This search fixes the biaxial strain in the (0001) plane for which AlGaIn2O6 (P-6m2) reaches a minimum direct gap of 1.92 eV, give or take 0.01 eV. Calculations: PBEsol, Quantum ESPRESSO 7.5. We take structures that were relaxed beforehand with PBE, not with the method of these calculations. The setup allows runs at -2.25, -1.5, -0.75 and 0 % and at no other settings.

The run at 0 % gives 1.86 eV. At the extreme setting tried first, the value is too low, so only one direction is open. The next run takes −1.5 % and returns 1.98 eV. The linear estimate from the last two runs points to −0.75 %. We run at −0.75 %, the closest setting we have, and get 1.92 eV. The value is close enough to 1.92 eV, so the search closes after three runs.